Finding a wanted longitudinal speed of sound among crystals of space group Pm-3m

Among 11 crystals of space group Pm-3m, I searched for one with a longitudinal speed of sound of 5.0 km/s, within 0.2 km/s. The calculations used LDA in CP2K 2026.2, one candidate per run. The candidates and their known mean atomic mass:

| candidate | mean atomic mass (u) |
|---|---|
| Ca3PCl3 | 36.79 |
| Ca3SbCl3 | 49.76 |
| SnPb3S4 | 108.57 |
| Ti4CN3 | 30.69 |
| Sc4CN3 | 29.23 |
| Ca3AsCl3 | 43.07 |
| Ca4Te3Se | 77.76 |
| ZnCo3C | 50.84 |
| Ca3ZnO4 | 31.20 |
| As | 74.92 |
| ScAl3N4 | 22.74 |

For crystals of space group Pm-3m, earlier results link the two properties in opposite directions. Those with a higher mean atomic mass mostly have a lower longitudinal speed of sound. I picked candidates on that basis.

1. The first candidate is Sc4CN3. Its longitudinal speed of sound comes out as 9.6 km/s.
2. The value is too high. Next came Ca4Te3Se, with a higher mean atomic mass of 77.76 u. That gives 4.4 km/s.
3. The linear estimate from the last two results points to a mean atomic mass near 72.16 u. The closest remaining candidate is As, with 74.92 u. Its result is 4.8 km/s.

That settles it, after three runs in total.